# Finding the biaxial strain in the (0001) plane at which AlGaSbAs (R3m) reaches a target minimum direct gap

This section determines which biaxial strain in the (0001) plane brings the minimum direct gap of AlGaSbAs (R3m) to 0.200 eV within 0.005 eV, using PBE in FLEUR MaX-R8.1. Calculations are available only at -2, -1, 0, +1 and +2 %.

The search starts at 0 %, where the result is 0.256 eV. This is too high, and a single run does not show which direction lowers it, so a second run is made at -1 %. It gives 0.285 eV. A straight line through the last two runs reaches the target at about +1.9 %. The nearest available setting is +2 %, which gives 0.201 eV. The value falls within the tolerance, which ends the search after three runs.